## Finding the biaxial strain in the (001) plane at which CoNi3 (Cu3Au type) attains a chosen minimum optical phonon frequency

Using PET-OMat-S in UPET, I searched for the biaxial strain in the (001) plane at which the calculated minimum optical phonon frequency of CoNi3 (Cu3Au type) equals 171.00 cm⁻¹ to within 2.00 cm⁻¹. Calculations can be carried out only at the following settings: 0, +0.8, +1.6 and +2.4 %.

My first run used 0 % and gave a value of 202.28 cm⁻¹.
Starting from an extreme setting gave a value that was too high. With every remaining setting on one side, +1.6 % was tried next, and the result was 182.22 cm⁻¹.
A linear estimate from the last two runs places the target near +2.49 %. I therefore ran at +2.4 %, the closest setting available, and obtained 171.94 cm⁻¹.
The result agrees with the target within the tolerance, and the search was complete after three runs.

The runs discussed so far are summarised below, in the order in which I made them.

```
strain (%),min. optical phonon at Γ (cm⁻¹)
0,202.28
1.6,182.22
2.4,171.94
```